For Mn3Pt2W3 (P-6m2), the biaxial strain in the (11-20) plane is varied until the volume per atom comes to 14.191 Å³ within 0.040 Å³. Method: PBEsol, program: VASP. No settings other than -3, -1.5, 0, +1.5 and +3 % can be run.

The first run is made at -3 %. Result: 13.365 Å³. Because stretching a crystal usually gives it more volume, and the value obtained so far is too low, the search was moved to -1.5 %. This run gave 13.519 Å³. Since the last step fell short, the setting is moved on to 0 %, which gives 13.722 Å³. The linear estimate is about +3.5 %. Nearest setting: +3 %. Result: 14.219 Å³. Result accepted: +3 % gives 14.219 Å³, after four runs in all.